The question addressed by these G0W0@PBEsol calculations in VASP is at which strain along [11-20] under uniaxial stress the band gap of GaP (wurtzite) equals 1.858 eV, within a tolerance of 0.010 eV. Before these calculations, all structures were relaxed with PBE. Runs can be performed at -1.2, 0, +1.2 and +2.4 %, and at no settings in between.

The first run, at 0 %, gives 1.989 eV.

As the result is too high and the direction of change is not yet known, we try −1.2 % next and obtain 2.012 eV.

The result moved away from the target, and the search turns to +1.2 %, on the opposite side, which yields 1.859 eV.

This is within the tolerance of the target, so the search ends here.